The aim is a density of 9.456 g/cm³ for NbMo (Cmmm), within 0.030 g/cm³, by changing the biaxial strain in the (100) plane. Each setting was calculated with SCAN, using GPAW. Keep in mind that we can only run the calculations at -1.5, 0, +1.5 and +3 %, so the answer has to be one of those settings.

At -1.5 %, the starting point, the result is 9.644 g/cm³. The current result is too high, and stretching a crystal usually lowers its density. Putting those two together, the next setting to try was +1.5 %. It gave 9.294 g/cm³. A linear estimate from the last two runs suggests +0.1 %. I ran the nearest available setting, 0 %, and got 9.468 g/cm³. Since this is within the tolerance, the search is finished, with three runs in total.